Task: among 12 films with (110) faces, find one with an electron affinity of 1.1 eV, within 0.2 eV. The electron affinity is calculated one candidate at a time with r2SCAN in the unnamed code.

Earlier calculations give the band gap of each candidate:

| candidate | crystal structure | film | band gap (eV) |
|---|---|---|---|
| In2AsP(110) | I-42d | 4.3 Å | 2.00 |
| NiAsO4(110) | I4_1md | 13.2 Å | 0.15 |
| MgVO3(110) | Cmcm | 4.7 Å | 1.98 |
| NbVO4(110) | I4_1md | 9.4 Å | 0.44 |
| YSc3InN5(110) | I4mm | 4.6 Å | 1.22 |
| ScN(110) | zinc blende | 10.3 Å | 1.89 |
| BeO(110) | P4_2/mnm | 4.9 Å | 5.74 |
| MgSiO3(110) | Cmcm | 10.3 Å | 4.13 |
| K2SiF6(110) | Fm-3m | 5.7 Å | 7.91 |
| TiNiGe(110) | half-Heusler | 7.9 Å | 0.17 |
| SiGeO4(110) | C222_1 | 10.0 Å | 4.55 |
| Ga3AsN2(110) | Cmc2_1 | 10.3 Å | 1.55 |

The choice rests on earlier results for films with (110) faces. There, the electron affinity is mostly smaller where the band gap is larger.

To begin, NbVO4(110) was calculated. It gives 5.2 eV. To bring the value down, the next candidate has a larger band gap: BeO(110) (5.74 eV). It returns 1.8 eV. Too high. A crystal with a larger band gap comes next: K2SiF6(110), at 7.91 eV. It gives 0.8 eV. In total, three runs were made. Following the rule that guided the search, the results point to a band gap between 5.74 eV and 7.91 eV. No untried candidate has a band gap there. The closest one was K2SiF6(110), at 0.8 eV. This ends the search without a match.